At which biaxial strain in the (001) plane does YPt3 (Cu3Au type) have a product of resistivity and mean free path of 11.00 ×10⁻¹⁶ Ω m², within 0.02 ×10⁻¹⁶ Ω m²? The calculations below, done with r2SCAN in the unnamed code, answer this. The available settings for runs are -1, 0, +1 and +2 %, and no others.

The first setting is +1 %. The result is 11.06 ×10⁻¹⁶ Ω m².

That is too high, and one run does not show which way to go, so the second run is at 0 %. It gives 10.96 ×10⁻¹⁶ Ω m².

No setting reaches the target of 11.00 ×10⁻¹⁶ Ω m² within the tolerance. The target lies between the results for 0 % and +1 %, which are neighbouring settings, but neither result is close enough. The closest is 0 %, at 10.96 ×10⁻¹⁶ Ω m². A straight line between the two results reaches 11.00 ×10⁻¹⁶ Ω m² at about +0.4 %.